Calculations with GLLB-SC, run in GPAW, can tell us at which pressure the minimum direct gap of HfO2 (P2_1/c) comes to 7.09 eV, within a tolerance of 0.02 eV. The atomic positions and cell shapes come from an earlier relaxation with PBEsol, a different method from the one used for the values themselves. Only the following settings can be computed: 0, 2.5, 5 and 7.5 GPa.

At 0 GPa, the starting point, the result is 7.00 eV. The first run already used a setting at one end of the available range, and its result came out too low. That leaves only settings on one side to try, so the next run uses 5 GPa. It gives 7.23 eV. A linear estimate from the last two runs puts the target near 2.0 GPa. The nearest setting we can use is 2.5 GPa, and it yields 7.09 eV. With this, the target of 7.09 eV is met within the tolerance, and no further runs are needed.

Taken together, the runs described above look like this, listed in the order they were performed.

```
pressure (GPa)  minimum direct gap (eV)
0                                  7.00
5                                  7.23
2.5                                7.09
```